I want the biaxial strain in the (0001) plane at which Al2SbP (R3m) has an in-plane stress of 0.98 GPa, to within 0.20 GPa. To find it, I run PBE calculations in CP2K. I can only carry out calculations at -1.6, -0.8, +0.8 and +1.6 % and at no other setting.

Starting at -0.8 %, I get -1.11 GPa. With the value too low, I use the fact that more stretching needs more tensile stress and pick +1.6 % next. This gives 2.03 GPa. A straight line through the last two runs reaches the target at about +0.80 %. The nearest available setting is +0.8 %, which gives 1.05 GPa. This is within the tolerance, so the search ends here after three runs.

Here is the full list of runs, kept in the order I ran them.

| strain (%) | in-plane stress (GPa) |
|---|---|
| -0.8 | -1.11 |
| 1.6 | 2.03 |
| 0.8 | 1.05 |